The goal is a formation energy of -0.8410 eV/atom, within 0.0600 eV/atom. We test 8 crystals that contain niobium one by one, using PBEsol in the unnamed plane-wave code. Earlier calculations give the mean nearest-neighbour distance of each candidate:

| candidate | mean nearest-neighbour distance (Å) |
|---|---|
| Li2NbBiO6 (R-3) | 1.9700 |
| CsKNb2O6 (R3m) | 2.0667 |
| LiNbBr3 (P6_3/mmc) | 2.4982 |
| TaNb2N3 (R32) | 2.2117 |
| NbP (Cmcm) | 2.4798 |
| ZrNbMo2N4 (P2/m) | 2.1818 |
| HfTaNbRu3 (P4mm) | 2.7128 |
| NbAlRhW (P4mm) | 2.6729 |

In earlier results for crystals that contain niobium, a higher formation energy mostly comes with a larger mean nearest-neighbour distance. Candidates are chosen with this in mind.

For Li2NbBiO6, the first candidate, the formation energy is -1.9242 eV/atom. Since this is too low, a crystal with a larger mean nearest-neighbour distance is taken next: NbP, with a mean nearest-neighbour distance of 2.4798 Å, which gives -0.8750 eV/atom. This is the crystal sought. In total, two runs were made.